We seek the strain along [100] under uniaxial stress at which HfTiSi3Ge (C2) has a uniaxial stress of 1.360 GPa, to within 0.300 GPa. The answer comes from PET-OMAD-S calculations run in UPET. The accessible settings are limited to -1, -0.5, +0.5 and +1 %.

Starting at −0.5 %, the calculation returns −1.282 GPa. So far the value is too low. The relevant fact is that more stretching needs more tensile stress. Accordingly, +1 % is tried next. Its result is 2.413 GPa. Drawing a straight line through the two latest points places the target near +0.57 %. The run is made at +0.5 %, the nearest available setting, and gives 1.227 GPa. This result is within the tolerance. No further run is needed.